# Matching a desired formation energy within crystals that contain tantalum

Which of 11 crystals that contain tantalum has a formation energy of -3.613 eV/atom, within 0.100 eV/atom? To answer this, the formation energy is calculated candidate by candidate at the r2SCAN+rVV10 level using the unnamed plane-wave code.

Each candidate is listed below together with its mean atomic mass, which is known beforehand.

\begin{tabular}{lr}
\hline
candidate & mean atomic mass (u) \\
\hline
TaNbO5 (Cmmm) & 50.55 \\
Ta2Al3Pt (P6\_3/mmc) & 106.32 \\
Ba2TaBiO6 (Amm2) & 76.06 \\
TaNbC2 (P4/mmm) & 74.47 \\
LuTaO4 (Pc) & 69.99 \\
TaSn2BiO6 (Amm2) & 72.33 \\
TaNb (Cmmm) & 136.93 \\
TiTaAl2 (P2/m) & 70.70 \\
TaSnSe4 (P-3m1) & 102.59 \\
TaSbC2 (R3m) & 81.68 \\
ZrTaNbRu3 (P4mm) & 111.38 \\
\hline
\end{tabular}

Previous results for crystals that contain tantalum reveal a positive correlation: those with a higher mean atomic mass mostly exhibit a higher formation energy. This informs the order of evaluation.

For the first candidate, Ta2Al3Pt, the calculated formation energy is -0.689 eV/atom. Since the result lies above the target, the next candidate should have a lower mean atomic mass. The choice is LuTaO4 (69.99 u), giving -3.555 eV/atom. The target is reproduced within the tolerance, and this crystal is accordingly selected.